Minimum direct gap of ZnSiN2 (R3m) as a function of pressure

We determine, with HSE06 calculations in the unnamed plane-wave code, the pressure that brings the minimum direct gap of ZnSiN2 (R3m) to 2.173 eV within 0.020 eV. All calculations start from structures relaxed with r2SCAN. The available settings are limited to 0, 5, 10 and 15 GPa.

A first calculation at 0 GPa gives 2.058 eV.

The first run sat at the limit of the available settings and fell short of the target. The next run, with 5 GPa, gives 2.187 eV.

The target value 2.173 eV is reached within the tolerance, which ends the search.